**Picking from crystals of four elements the crystal closest to a target formation energy**

Target: a formation energy of -0.2250 eV/atom, give or take 0.0300 eV/atom. Candidates: 9 crystals of four elements. Method: PBEsol in VASP, one crystal per run.

Earlier calculations give the volume per atom for each candidate, as follows.

| candidate | structure | volume per atom (Å³) |
|---|---|---|
| Ag5PS4I2 | Amm2 | 23.0 |
| VCuSeO | Pmm2 | 14.4 |
| Ta2WMoN4 | P3m1 | 10.3 |
| Zn3Cd5Se4S4 | Cm | 24.2 |
| Zn4Ag2AuPt | Pmmm | 14.9 |
| MnAl4HgSe8 | F-43m | 22.1 |
| Al4Sb2AsP | I-4 | 25.2 |
| ZrHfTi4N6 | C2/m | 10.1 |
| Sr2Au2SiGe | Pmm2 | 24.2 |

Among crystals of four elements, a larger volume per atom has mostly gone with a higher formation energy in earlier results, so the search uses that. Starting with Ta2WMoN4, we get a formation energy of -0.8954 eV/atom. Below target. Next is Zn4Ag2AuPt, with a larger volume per atom of 14.9 Å³. Result: -0.2162 eV/atom. That fits, so the search stops with this crystal after two runs.